**Matching a required work function within films that contain oxygen**

Which of 16 films that contain oxygen has a work function of 4.7 eV, within 0.1 eV? We calculate the work function one candidate at a time with r2SCAN+rVV10 in the unnamed plane-wave code.

For each candidate, the mean nearest-neighbour distance is known from earlier calculations and is listed below.

```json
[
  {"candidate": "HfO2(110)", "crystal structure": "P4_2/mnm", "film": "3.5 Å", "mean nearest-neighbour distance (Å)": 2.0411},
  {"candidate": "SbO2(001)", "crystal structure": "C2/c", "film": "11.8 Å", "mean nearest-neighbour distance (Å)": 1.9610},
  {"candidate": "IrO2(100)", "crystal structure": "rutile", "film": "11.3 Å", "mean nearest-neighbour distance (Å)": 1.9440},
  {"candidate": "LiNiSO(11-20)", "crystal structure": "P3m1", "film": "4.5 Å", "mean nearest-neighbour distance (Å)": 1.9674},
  {"candidate": "BaSrCa2Sb2O(100)", "crystal structure": "I4mm", "film": "12.0 Å", "mean nearest-neighbour distance (Å)": 2.7592},
  {"candidate": "RuWO4(100)", "crystal structure": "–", "film": "10 Å, O at the surface", "mean nearest-neighbour distance (Å)": 1.9152},
  {"candidate": "NiAsO4(100)", "crystal structure": "I4_1md", "film": "9.3 Å", "mean nearest-neighbour distance (Å)": 1.8037},
  {"candidate": "LiGaCo2O4(010)", "crystal structure": "C2/m", "film": "5.7 Å", "mean nearest-neighbour distance (Å)": 1.8845},
  {"candidate": "LiOsO3(11-20)", "crystal structure": "R-3c", "film": "7.6 Å", "mean nearest-neighbour distance (Å)": 1.8537},
  {"candidate": "Ba2CuO3(100)", "crystal structure": "Immm", "film": "7.5 Å", "mean nearest-neighbour distance (Å)": 2.1118},
  {"candidate": "Ru3W3S2O10(100)", "crystal structure": "–", "film": "10 Å, S at the surface", "mean nearest-neighbour distance (Å)": 1.9690},
  {"candidate": "Sr2Ca2BiSbO(100)", "crystal structure": "I4mm", "film": "11.9 Å", "mean nearest-neighbour distance (Å)": 2.7387},
  {"candidate": "MgZn2CdO4(010)", "crystal structure": "Amm2", "film": "12.0 Å", "mean nearest-neighbour distance (Å)": 1.9377},
  {"candidate": "MoGeO2(11-20)", "crystal structure": "R-3m", "film": "8.4 Å", "mean nearest-neighbour distance (Å)": 2.0450},
  {"candidate": "Ru3W3Se2O10(100)", "crystal structure": "–", "film": "10 Å, Se at the surface", "mean nearest-neighbour distance (Å)": 1.9856},
  {"candidate": "Ca4P2O(100)", "crystal structure": "I4/mmm", "film": "6.8 Å", "mean nearest-neighbour distance (Å)": 2.5054}
]
```

Earlier results for films that contain oxygen show that a larger mean nearest-neighbour distance mostly goes with a smaller work function, which guides the choice of candidates.

1. First, RuWO4(100) is calculated, yielding 5.7 eV.
2. This is too high, so a crystal with a larger mean nearest-neighbour distance follows: Ba2CuO3(100), with 2.1118 Å. It gives 2.1 eV.
3. The last two results, joined by a straight line, point to a mean nearest-neighbour distance of roughly 1.9698 Å. Ru3W3S2O10(100), with 1.9690 Å, is nearest among those left and returns 5.0 eV.
4. A straight line through the last two results puts the target at a mean nearest-neighbour distance of about 1.9838 Å. Of the remaining candidates, Ru3W3Se2O10(100) comes nearest (1.9856 Å) and gives 4.7 eV.

With the target of 4.7 eV met, this crystal is the one sought, found after four runs.